The aim was to find the biaxial strain in the (001) plane at which the effective hole mass of NaCuO (I4/mmm) reached 2.943 mₑ, within 0.020 mₑ. This was determined by calculations with LDA in SIESTA 5.4.2. No settings other than -1, 0, +1 and +2 % could be used for the runs.

A first calculation was carried out at 0 % and gave 3.044 mₑ.

The value was above the target. To establish the direction of change, a second run was made at +1 %, and it gave 3.194 mₑ.

From a linear estimate based on the last two runs, the target was expected at about -0.7 %. The next run, at -1 %, gave 2.946 mₑ.

This value satisfied the tolerance set for the target, and the search finished after three runs in total.